Finding the biaxial strain in the (001) plane that gives ScVO4 (I4_1/amd) a target volume per atom

For ScVO4 (I4_1/amd), we look for the biaxial strain in the (001) plane that gives a volume per atom of 11.91 Å³ within 0.02 Å³, using PET-OMAD-S+D3(BJ) calculations in UPET 0.3.1. We restrict the calculations to the settings 0, +1, +2 and +3 %, since the setup admits no others.

At 0 %, the first calculation yields 11.43 Å³. The current value is too low. Since stretching a crystal usually gives it more volume, the search moves to +2 %, which gives 11.74 Å³.

A straight line through the last two runs reaches the target at about +3.1 %. The nearest available setting is +3 %, and it gives 11.91 Å³. This lies within the tolerance, and the search ends after three runs.